For AlGaInN3 (P3m1), we look for the biaxial strain in the (0001) plane at which the density comes to 5.65 g/cm³ within 0.01 g/cm³. All runs use MACE-MPA-0 and are done in MACE. Runs can be done at -2.25, -1.5, -0.75 and 0 %, but not at any setting in between or beyond.

The search begins at 0 %, with a result of 5.58 g/cm³.
So far the value is too low. Since stretching a crystal usually lowers its density, the next setting to try is -1.5 %, which gives 5.71 g/cm³.
From a straight line through the two latest results, the target should be reached at about -0.81 %. Running at -0.75 %, the nearest option, gives 5.65 g/cm³.
That meets the target of 5.65 g/cm³. The search is complete after three runs.